### Finding one of the crystals of three elements with the wanted refractive index

The question for this part of the work was which of 15 crystals of three elements reaches a refractive index of 2.817, within 0.050. We answered it with PBEsol calculations in VASP, one candidate after another. For each of the candidates, the minimum direct gap is available from previous calculations, as shown below.

```
candidate	structure	minimum direct gap (eV)
SrHfO3	Amm2	4.00
GaAlN2	P4/mmm	2.20
MgSiO3	R-3	6.14
KAgCl2	Cm	1.97
Zn2SiO4	spinel	2.50
Cs3TaO8	I-42m	3.35
SrAsH	R3m	1.49
SrCrO4	I4_1/amd	2.38
K2BrCl	R-3m	4.50
Al2AsP	Pmc2_1	1.67
NaLi5P2	P3m1	1.63
Al3PN2	Cmc2_1	2.48
La2ZnO4	I4/mmm	2.48
Cs2HgS	Heusler	1.87
Mg4CdO5	Immm	2.76
```

Among crystals of three elements, a larger minimum direct gap has generally gone together with a lower refractive index in earlier results, so the search was steered accordingly.

For Zn2SiO4, the first candidate, the refractive index turned out to be 1.994.

As that fell short of the target, SrAsH followed, a crystal with a smaller minimum direct gap (1.49 eV), and it gave 2.844.

This is the crystal that was sought, so the search ended here after two runs.